Selection of a crystal with a prescribed density from crystals of four elements

Calculations with LDA in SIESTA are used to find, among 10 crystals of four elements, one whose density equals 9.9 g/cm³ within 0.2 g/cm³. One candidate is calculated at a time. For every candidate, the mean atomic mass is available in advance, as shown here.

```
candidate	structure	mean atomic mass (u)
ZnGa4CdO8	F-43m	41.8
NbVSiC	R3m	46.0
Y3Al2InN6	P3m1	43.3
ZrHfTe2S2	Pm	98.2
CrAgP2Se6	C2	69.6
AgPt2IrMo4	Pmm2	134.3
Ga2In2As3P	Pm	78.1
Ti3Al2W3C4	P-3m1	66.4
HfNbSn2Se8	Cm	95.0
MgSnTeSe	P-6m2	87.4
```

For crystals of four elements, earlier results indicate that mean atomic mass and density mostly rise together. Candidates with a higher mean atomic mass are therefore expected to have a higher density. The first calculation, for Ga2In2As3P, yields 5.3 g/cm³. Too low, so the search moves to a higher mean atomic mass. AgPt2IrMo4, with 134.3 u, gives 15.1 g/cm³. A linear estimate from the last two results places the target near a mean atomic mass of 104.5 u. The closest remaining candidate is ZrHfTe2S2, at 98.2 u, which yields 6.7 g/cm³. The search ended without a match. Taken together, the results so far and the search rule place the wanted crystal at a mean atomic mass between 98.2 u and 134.3 u, but none of the untried candidates falls in that range. The closest result was that of ZrHfTe2S2, at 6.7 g/cm³.